At which pressure does the minimum direct gap of ZnO (wurtzite) equal 2.617 eV, within 0.006 eV? Calculations with HSE06@PBE in GPAW settle it. Before these calculations, the structures had been relaxed with PBEsol. The search is limited to 0, 2.5, 5 and 7.5 GPa. Runs cannot be made at any other setting.

The opening run uses 0 GPa. It yields 2.574 eV. The first run used the setting at one end of the range. Its value was too low. Only settings on one side remain. The next run uses 5 GPa. It gives 2.657 eV.

A straight line through the last two runs reaches the target at about 2.6 GPa. The nearest available setting is 2.5 GPa. It gives 2.615 eV. That is close enough to 2.617 eV. No further runs are needed.